The aim is to find, among 12 crystals of space group C2/m, a crystal whose formation energy is -1.23 eV/atom to within 0.09 eV/atom. Candidates are calculated one after another using PBE in SIESTA 5.4.2.

For all candidates, the mean atomic mass is available in advance, as follows.

```json
[
  {"candidate": "Hf2NbGeO8", "mean atomic mass (u)": 54.21},
  {"candidate": "HfTa2Mo2C5", "mean atomic mass (u)": 79.23},
  {"candidate": "HfTa5N6", "mean atomic mass (u)": 97.27},
  {"candidate": "CaAl2Ga2", "mean atomic mass (u)": 46.70},
  {"candidate": "Na2HfZnO4", "mean atomic mass (u)": 44.23},
  {"candidate": "Ni5Se8", "mean atomic mass (u)": 71.17},
  {"candidate": "PdBi2", "mean atomic mass (u)": 174.79},
  {"candidate": "ScInN2", "mean atomic mass (u)": 46.95},
  {"candidate": "CoNi2Pd", "mean atomic mass (u)": 70.68},
  {"candidate": "ScBN2", "mean atomic mass (u)": 20.95},
  {"candidate": "ZrTiN2", "mean atomic mass (u)": 41.78},
  {"candidate": "TiO", "mean atomic mass (u)": 31.93}
]
```

Earlier results for crystals of space group C2/m show that those with a higher mean atomic mass mostly also have a higher formation energy. This relation guides the choice of the next candidate.

The first result, for TiO, is -2.57 eV/atom. The result is too low, so a crystal with a higher mean atomic mass is taken next: HfTa5N6, with a mean atomic mass of 97.27 u. It gives -1.23 eV/atom. This candidate satisfies the target within the tolerance, which completes the search after two runs.